**Searching lead-doped crystals for a given substitution energy**

Among 14 lead-doped crystals, we seek a substitution energy of 8.748 eV, allowing a deviation of 0.300 eV. Calculations with PBEsol in VASP 6.6.1 proceed one candidate at a time.

The table below lists the change in volume per atom for every candidate, taken from earlier calculations.

| candidate | crystal structure | defect | change in volume (%) |
|---|---|---|---|
| Sc2Si2O7 | C2/m | Pb-doped, cell of 33 atoms | 2.62 |
| Ga3InN4 | P3m1 | Pb-doped, cell of 32 atoms | 3.48 |
| GaIn2Sb3 | P3m1 | Pb-doped, cell of 24 atoms | 1.72 |
| HfTi3N4 | R-3m | Pb-doped, cell of 32 atoms | 4.67 |
| GaAgTe2 | I-42d | Pb-doped, cell of 32 atoms | 3.65 |
| GaIn3As4 | R3m | Pb-doped, cell of 32 atoms | 2.50 |
| LaYAl2O6 | R32 | Pb-doped, cell of 40 atoms | 5.95 |
| Au5Sn | R32 | Pb-doped, cell of 24 atoms | 0.95 |
| Hf2SiAs3 | P-4m2 | Pb-doped, cell of 24 atoms | 2.54 |
| MgAl4 | P-1 | Pb-doped, cell of 35 atoms | 1.64 |
| Al5Co2 | P6_3/mmc | Pb-doped, cell of 28 atoms | 3.65 |
| Al5Mo | P6_322 | Pb-doped, cell of 36 atoms | 2.13 |
| Sr2SnS4 | Ama2 | Pb-doped, cell of 28 atoms | 0.46 |
| MnGa2S4 | I-4 | Pb-doped, cell of 35 atoms | 2.77 |

Within lead-doped crystals, a crystal with a larger change in volume per atom mostly also has a higher substitution energy, according to earlier results. The choice of the next candidate rests on this. For Pb-doped GaAgTe2, our first candidate, the calculation yields 1.179 eV. The value lies below the target. We therefore choose Pb-doped LaYAl2O6, with a larger change in volume per atom of 5.95 %, and obtain 8.870 eV. This is the crystal the search looks for, and the search ends after two runs.